This study searches among 13 crystals of space group C222 that contain oxygen for one with a lattice parameter b of 9.14 Å, to within 0.09 Å, calculating candidates one by one with SevenNet-l3i5 in SevenNet. Each candidate's mean atomic mass, which is already available, is given in the table below.

| candidate | mean atomic mass (u) |
|---|---|
| HfSn3O8 | 55.22 |
| Zr2TiO6 | 36.26 |
| Zr3HfO8 | 48.35 |
| Si2GeO6 | 24.98 |
| Ge2CO6 | 28.14 |
| Si2CO6 | 18.24 |
| ZrHfSi2O8 | 37.82 |
| ZrHfTi2O8 | 41.12 |
| LaScTa2O8 | 56.15 |
| HfSi2O6 | 36.74 |
| Hf2TiO6 | 55.65 |
| Sn2CO6 | 38.38 |
| HfSi2GeO8 | 36.27 |

Previous work on crystals of space group C222 that contain oxygen indicates that a higher mean atomic mass usually accompanies a larger lattice parameter b. This relation helps decide which candidate to try next. We begin with Zr2TiO6, for which the calculation gives 10.49 Å. As the result exceeds the target, we turn to a crystal with a lower mean atomic mass, namely Si2CO6 (18.24 u), which yields 8.16 Å. A straight line through the last two results puts the target at a mean atomic mass of about 25.82 u. Of the crystals left, Si2GeO6 comes nearest (24.98 u), and it gives 9.10 Å. This crystal meets the requirement, and the search is complete after three runs.